### Searching crystals that contain zirconium for a target density

The target is a density of 4.72 g/cm³, within 0.20 g/cm³. There are 10 crystals that contain zirconium to choose from. Candidates are calculated one by one, using PBE in VASP 6.6.1. The table lists the mean atomic mass of each candidate. These values are already known.

<table>
<tr><th>candidate</th><th>structure</th><th>mean atomic mass (u)</th></tr>
<tr><td>ZrTiN</td><td>P-6m2</td><td>51</td></tr>
<tr><td>ZrS2</td><td>P4_2/mnm</td><td>52</td></tr>
<tr><td>ZrTa</td><td>Fd-3m</td><td>136</td></tr>
<tr><td>Zr5Hf2B</td><td>P-3m1</td><td>103</td></tr>
<tr><td>ZrRuN2</td><td>P4/mmm</td><td>55</td></tr>
<tr><td>Zr4F</td><td>Im-3m</td><td>77</td></tr>
<tr><td>La2Zr2O</td><td>P4/mmm</td><td>95</td></tr>
<tr><td>Zr2H3</td><td>I4/mmm</td><td>37</td></tr>
<tr><td>ZrNb2N4</td><td>P3m1</td><td>48</td></tr>
<tr><td>Zr3Cd2</td><td>P4/mmm</td><td>100</td></tr>
</table>

Among crystals that contain zirconium, a higher mean atomic mass mostly goes with a higher density. Earlier results show this. We use it to pick the next candidate.

The search begins with Zr3Cd2. The density is 5.05 g/cm³. Too high. The next candidate needs a lower mean atomic mass. That is La2Zr2O, at 95 u. Its result is 4.71 g/cm³. This crystal meets the target of 4.72 g/cm³. The search is complete.